The question is at which biaxial strain in the (001) plane the density of states near the Fermi level of BaCaRuO4 (I4mm) reaches 0.492 states/eV per atom, within 0.007 states/eV per atom. Calculations with PBEsol in Quantum ESPRESSO 7.5 answer it. The set of accessible settings is limited to -3, -2, -1 and 0 %.

A first run at −3 % gives 0.415 states/eV per atom. Run 1 used the outermost setting. The value was below the target. Settings past this end do not exist. The search therefore continues inward with −2 %. This run gives 0.445 states/eV per atom. The last two results define a straight line. It meets the target near −0.4 %. The next run is at 0 %, the nearest available setting, and gives 0.512 states/eV per atom. By a straight line through the last two points, the target lies near −0.6 %. −1 % is the nearest setting available. It yields 0.476 states/eV per atom. The settings −1 % and 0 % are neighbours in the range. The target of 0.492 states/eV per atom lies between their results. Neither result is within the tolerance. The closer one is −1 %, with 0.476 states/eV per atom. A straight line between the two results reaches the target at about −0.6 %.